Our search covers 14 crystals of four elements. The target is a maximum zone-centre phonon frequency without LO shift of 941 cm⁻¹ with a tolerance of 20 cm⁻¹. Each step is one calculation with PBEsol in Quantum ESPRESSO.

The mean atomic mass is already known for every candidate. It is listed below.

```
candidate	structure	mean atomic mass (u)
Cs2VPbI6	Fm-3m	129
LiTaCu2S4	P-42m	55
AlGa3Sb2As2	P-4m2	79
ZrSiGe2O8	Cmmm	33
Ba2LaTaO6	R-3	69
AlCdAsSe	R3m	73
La2ScAlO6	R-3	45
TaNbRuW	F-43m	140
Sc2AlInN4	Cm	36
CsLaCdN2	Cmc2_1	82
Zn2BeSe2S	Imm2	55
ZrAl2PbO6	P4/mmm	45
NaLiTa2O6	P4/mmm	49
Cd4TeSe2S	P3m1	96
```

In earlier results for crystals of four elements, crystals with a higher mean atomic mass mostly show a lower maximum zone-centre phonon frequency without LO shift. The choice of candidate follows this trend.

1. Our first calculation is for Ba2LaTaO6. The maximum zone-centre phonon frequency without LO shift is 777 cm⁻¹.
2. Too low. To bring the value up, we move to a lower mean atomic mass. The next candidate is NaLiTa2O6 with 49 u, and it gives 954 cm⁻¹.

This crystal meets the target of 941 cm⁻¹. The search took two runs.